Here we ask which of 12 films that contain titanium comes within 0.040 states/eV per atom of a density of states near the Fermi level of 0.460 states/eV per atom. Calculations with PBEsol in VASP are run for one candidate after another. The table below gives the mean nearest-neighbour distance for each candidate, taken from earlier calculations.

| candidate | crystal structure | film | mean nearest-neighbour distance (Å) |
|---|---|---|---|
| HfTi3N2(010) | Amm2 | 13.9 Å | 2.0702 |
| TiSe(001) | Pnma | 12.3 Å | 2.5024 |
| Ti3CN2(10-10) | P-3m1 | 7.8 Å | 1.9719 |
| TiAlN2(11-20) | P3m1 | 9.5 Å | 1.8782 |
| ZrTi4N5(001) | I4/m | 8.6 Å | 2.0336 |
| Ti4CuAg(110) | P4/mmm | 4.1 Å | 2.5666 |
| Ti2NbCN2(001) | Immm | 18.3 Å | 2.1044 |
| TiTaMo2(010) | Imm2 | 4.4 Å | 2.5666 |
| TiAl2CoNi2(010) | Amm2 | 4.0 Å | 2.2728 |
| ZrTi2CN2(110) | I4/mmm | 8.8 Å | 2.0706 |
| TiNiSi2(100) | – | 8 Å, Ti at the surface | 2.3783 |
| Ti2HgSn(110) | Pmmm | 4.8 Å | 2.6965 |

We can use what earlier results tell us about films that contain titanium. In these, the ones with a larger mean nearest-neighbour distance mostly also have a higher density of states near the Fermi level, and this steers the search. First up is Ti3CN2(10-10). Its density of states near the Fermi level is 0.403 states/eV per atom. The value lies below the target, so we turn to ZrTi4N5(001), whose mean nearest-neighbour distance of 2.0336 Å is larger. It comes out at 0.467 states/eV per atom. So this crystal is the one we were searching for, and we can stop here.